Among 8 crystals that contain antimony, which one has a density of states near the Fermi level of 0.17 states/eV per atom? The tolerance is 0.01 states/eV per atom. Candidates are calculated one after another with r2SCAN+D3(BJ) in GPAW. The crystal structures were relaxed beforehand with PBE+D3(BJ).

Below, the candidates are listed with their known mean atomic mass.

```
candidate          mean atomic mass (u)
GaCuSb2S5 (P3m1)                     60
Tl2BiSb (P4/mmm)                    185
AuSbS2 (P4mm)                        96
GaCuSb2Se5 (P3m1)                    86
GaCuSb2Te5 (P3m1)                   113
In2BiSb (P4mm)                      140
Al2BiSb (P4mm)                       96
CuSbTe2 (P-4m2)                     110
```

For crystals that contain antimony, earlier results link the mean atomic mass and the density of states near the Fermi level. Where the mean atomic mass is higher, the density of states near the Fermi level is mostly higher. This guides the selection.

We start with Tl2BiSb. The calculation gives 0.40 states/eV per atom. The value is above the target. The next candidate needs a lower mean atomic mass. GaCuSb2Se5 has 86 u and gives 0.19 states/eV per atom. Too high, so we move to a lower mean atomic mass. The candidate is GaCuSb2S5, at 60 u. The calculation yields 0.17 states/eV per atom. This matches the target of 0.17 states/eV per atom within the tolerance. It is the crystal that was sought.